# Reaching a chosen in-plane stress in Ba2YNbO6 (Fm-3m) by adjusting biaxial strain in the (110) plane

At which biaxial strain in the (110) plane does the in-plane stress of Ba2YNbO6 (Fm-3m) reach −4.1 GPa, within 0.4 GPa? To answer this, calculations with PBE in the unnamed code are run at several settings. The settings available for the runs are limited to -1.5, -0.75, +0.75 and +1.5 %.

We begin at −0.75 %, where the calculation yields −2.0 GPa. The result up to this point is too high. It is known that more stretching needs more tensile stress, so the setting has to be shifted accordingly, and with −1.5 % the calculation gives −4.1 GPa. This lies within the tolerance of the target, so the search ends here.